**Matching a prescribed maximum zone-centre phonon frequency without LO shift within a set of crystals that contain tungsten**

Which of 11 crystals that contain tungsten has a maximum zone-centre phonon frequency without LO shift of 322.7 cm⁻¹, within 20.0 cm⁻¹, is settled here by calculating the candidates one after another with LDA in the unnamed code.

Each candidate's mean atomic mass is known in advance, as the following table shows.

```
candidate  structure  mean atomic mass (u)
WMo2           P-3m1                   125
Nb2W       CdI2 type                   123
TiWO4           Cmmm                    49
WMo2C3         P-6m2                    69
W3Mo5N8         Pmm2                    71
WSe2        P6_3/mmc                   114
HfWC2           R-3m                    97
WMo2       CdI2 type                   125
Zn6WO8         Fm-3m                    47
Ta2W       CdI2 type                   182
VWN2            P3m1                    66
```

Among crystals that contain tungsten, a higher mean atomic mass has mostly gone with a lower maximum zone-centre phonon frequency without LO shift in earlier results, and the choice of candidates follows this.

A first calculation for Ta2W yields 171.1 cm⁻¹. Too low a result points to a lower mean atomic mass, and WMo2 (P-3m1), at 125 u, is calculated next, yielding 243.0 cm⁻¹. A straight line through the last two results puts the target at a mean atomic mass of about 62 u. Of the candidates left, VWN2 comes nearest at 66 u, and it gives 767.0 cm⁻¹. Drawing a straight line through the last two results places the target near a mean atomic mass of 116 u. The closest remaining candidate is WSe2, with 114 u, which yields 310.1 cm⁻¹. Here the tolerance is met, and this crystal is the one that was looked for.